# Search over the share of Cd replaced by Sr for a desired maximum zone-centre vibration frequency of CdF2 (fluorite)

For CdF2 (fluorite), the aim is a maximum zone-centre vibration frequency of 390 cm⁻¹ within 2 cm⁻¹. The share of Cd replaced by Sr is varied, and each setting is calculated with PBEsol in VASP. The available settings for this search are 0, 25, 50, 75 and 100 %, so the answer has to be taken from these alone.

The initial setting is 75 %, and it gives 362 cm⁻¹. The first value is too low. A run at 25 % is needed to establish the direction, and it gives 389 cm⁻¹. This is within the tolerance of the target, so the search ends here.